Calculations with PBEsol (VASP) were run on one candidate after the other to find which of 14 films that contain aluminium has a work function of 4.69 eV, with a tolerance of 0.03 eV. Earlier calculations provide the mean nearest-neighbour distance of each candidate, as given in the table below.

| candidate | crystal structure | film | mean nearest-neighbour distance (Å) |
|---|---|---|---|
| Al3Ga5B2N10(110) | – | 10 Å, B at the surface | 1.91 |
| AlRu(110) | CsCl type | 8.4 Å | 2.56 |
| Al3NiCu(11-20) | P-3m1 | 6.1 Å | 2.41 |
| AlGaSbP(11-20) | R3m | 6.1 Å | 2.42 |
| Al4Cu(110) | Immm | 9.0 Å | 2.68 |
| Ti3Al2Ga(100) | – | 8 Å, Al at the surface | 2.75 |
| TiAl2Cu(100) | Pmn2_1 | 6.2 Å | 2.56 |
| Al6Ni5Si4(100) | – | 8 Å, Si at the surface | 2.43 |
| LiAl2Rh(110) | Heusler | 12.7 Å | 2.54 |
| Al2CuAu(001) | P2_1/m | 6.3 Å | 2.47 |
| Al3Cu2(001) | Immm | 20.8 Å | 2.63 |
| Al2Cu(111) | antifluorite | 16.5 Å | 2.47 |
| Sr5Al12In8(100) | – | 11 Å, In at the surface | 2.82 |
| AlNiRu(001) | Cmcm | 7.5 Å | 2.49 |

In earlier results for films that contain aluminium, a larger mean nearest-neighbour distance usually came with a smaller work function. Candidates were selected with this in mind.

The search opens with TiAl2Cu(100), whose work function comes out at 4.45 eV.

Below target. Next is AlGaSbP(11-20), chosen for its smaller mean nearest-neighbour distance (2.42 Å), with the result 4.78 eV.

As the value is above the target, Al2CuAu(001) is chosen next for its larger mean nearest-neighbour distance of 2.47 Å, and it gives 4.75 eV.

Too high. A crystal with a larger mean nearest-neighbour distance is chosen, AlNiRu(001) (2.49 Å), and gives 4.70 eV.

The search thus ends with this crystal, which meets the target within the tolerance.